### Data on InS (Pnnm): pressure and the resulting band gap

The aim is to find the pressure at which the band gap of InS (Pnnm) reaches 0.599 eV, to within 0.030 eV. The band gap is calculated with PBEsol in FLEUR. Calculations are available only at the following settings: 0, 1, 2 and 3 GPa.

At 0 GPa, the first run yields 0.844 eV. The first run was made at a setting at one end of the range, and its value was too high, so only settings on one side remain. The next run therefore uses 1 GPa, which gives 0.614 eV. That is close enough to 0.599 eV, and no further runs are made. In total two runs were needed.